The task is to find which of 9 crystals of space group P3m1 has a maximum zone-centre phonon frequency without LO shift of 333.1 cm⁻¹, within 20.0 cm⁻¹. We calculate the maximum zone-centre phonon frequency without LO shift one candidate at a time with PBEsol in VASP. The following table gives the mean atomic mass of every candidate.

```
candidate  mean atomic mass (u)
Si7SnC8                    25.7
ZnCdSnTe3                 113.2
ZrMoN                      67.1
MgCd2TeS2                  73.5
TaVN                       82.0
GaInBP3                    48.0
YAgSO                      61.2
InCuAuSn                  123.5
Zn5PbTe5S                 100.3
```

Among crystals of space group P3m1, those with a higher mean atomic mass mostly have a lower maximum zone-centre phonon frequency without LO shift, according to earlier results. We use this to choose the next candidate. The first calculation, for ZnCdSnTe3, returns a maximum zone-centre phonon frequency without LO shift of 166.7 cm⁻¹. The value undershoots, so we select TaVN, whose mean atomic mass of 82.0 u is lower. This gives 589.7 cm⁻¹. Fitting a straight line to the last two points gives a mean atomic mass of roughly 100.9 u. Of the remaining crystals, Zn5PbTe5S comes closest at 100.3 u. It yields 292.9 cm⁻¹. The search ends without a match. The results so far and the search rule put the wanted crystal at a mean atomic mass between 82.0 u and 100.3 u, but no untried candidate falls in that range. The closest result belongs to Zn5PbTe5S, at 292.9 cm⁻¹.